The biaxial strain in the (001) plane that brings the minimum direct gap of CuBSe2 (I-42d) to 1.310 eV ± 0.007 eV is sought, using PBEsol in CP2K. The answer must come from runs at 0, +0.5, +1 and +1.5 %, since these are the only settings that can be computed.

Run 1 is at 0 %: 1.416 eV.

The first run already used a setting at the end of the range, and its value came out too high. That leaves only the settings on one side of it, so the next run uses +0.5 %. It gives 1.373 eV.

From a straight line through the last two points, the target lies near +1.23 %. At +1 %, the nearest setting, the result is 1.334 eV.

The last two runs, joined by a straight line, meet the target at roughly +1.31 %. The next run is at +1.5 %: 1.297 eV.

Look at +1 % and +1.5 %. No other setting lies between them. The target of 1.310 eV falls between their results. But both results miss the tolerance. So the search ends with +1.5 % as the closest, at 1.297 eV. Drawing a straight line between the two results gives about +1.32 %.